## Target mean nearest-neighbour distance among crystals that contain tin

Among 14 crystals that contain tin, we look for one with a mean nearest-neighbour distance of 1.981 Å within 0.030 Å. The mean nearest-neighbour distance is calculated for one candidate at a time with PET-MAD-S 1.6 in UPET. The mean atomic mass is available for all candidates and appears in the following table.

| candidate | structure | mean atomic mass (u) |
|---|---|---|
| GeSn3O8 | P2/m | 46 |
| Si5Ge5Sn2C2 | R3m | 55 |
| CaCu2Sn2 | C2/m | 81 |
| Ge3Sn3C2 | R3m | 75 |
| GeSn2C | R3m | 81 |
| Si7Sn9 | Pm | 79 |
| CdHgSn3Se5 | Cm | 106 |
| Ag3Sn | Pmmn | 111 |
| Mn2WSn | Heusler | 103 |
| Ni3Sn2S2 | R-3m | 68 |
| Si2Ge3Sn5 | Cm | 87 |
| HfSn2N4 | Pm | 67 |
| GeSn4C3 | Amm2 | 73 |
| In3Au7Sn2Bi3 | P3m1 | 173 |

Among crystals that contain tin, a higher mean atomic mass mostly goes with a larger mean nearest-neighbour distance. This is known from earlier results. We use it to choose the next candidate.

1. The first candidate is CdHgSn3Se5, with a mean nearest-neighbour distance of 2.821 Å.
2. The result is above the target. A lower mean atomic mass is chosen next: GeSn3O8, with 46 u, which gives 1.985 Å.

The result agrees with the target of 1.981 Å within the tolerance. This crystal is the one looked for.